Question: which pressure brings the minimum direct gap of InP (zinc blende) to 2.055 eV, within 0.020 eV? We use r2SCANh calculations in VASP to find out. The structures used here come from an earlier relaxation with PBEsol, which is another method. Pick the setting from this list: 0, 2, 4 and 6 GPa. Other values cannot be run.

The search starts at 2 GPa, with a result of 1.774 eV. This falls short of the target. One point is not enough to choose a direction. At 4 GPa we get 1.926 eV.

We draw a straight line through the last two results. It meets the target at about 5.7 GPa. We run at 6 GPa, the closest setting we have, and get 2.062 eV. This lies within the tolerance. The search took three runs.

All runs are collected in the following table, in the order in which they were made.

| pressure (GPa) | minimum direct gap (eV) |
|---|---|
| 2 | 1.774 |
| 4 | 1.926 |
| 6 | 2.062 |